### LiNbO3 (R-3c): solving for the biaxial strain in the (0001) plane that yields a given mean nearest-neighbour distance

This search looks for the biaxial strain in the (0001) plane that brings the mean nearest-neighbour distance of LiNbO3 (R-3c) to 1.9507 Å within 0.0030 Å, using UPET 0.3.1 with PET-MAD-S 1.6. The set of settings that can be run is fixed to -1, -0.5, 0, +0.5 and +1 %.

We start at +1 % and get 1.9891 Å.

The current result is too high. It is known that stretching a crystal usually moves its atoms apart, so the search continues with +0.5 %. This gives 1.9762 Å.

A linear estimate from the last two runs suggests -0.49 %. The nearest setting on offer is -0.5 %, and it gives 1.9489 Å.

This is within the tolerance of the target, so the search stops here.